Tuning the uniaxial stress of TiReW2S8 (P3m1) through the strain along [11-20] under uniaxial stress

The task is to find the strain along [11-20] under uniaxial stress at which TiReW2S8 (P3m1) has a uniaxial stress of 1.186 GPa. A deviation of 0.300 GPa is allowed. Each run uses PBE+D3(BJ) in GPAW. Only a fixed set of settings is available. These are -2, -1, +1 and +2 %.

The first setting tried is -1 %. It yields -1.661 GPa. So far the result is too low. Since more stretching needs more tensile stress, we move to +2 %. The result is 2.818 GPa. The last two runs give a linear estimate of about +0.9 %. The nearest available setting is +1 %. There we get 1.390 GPa. This value is close enough to the target. No further runs are needed.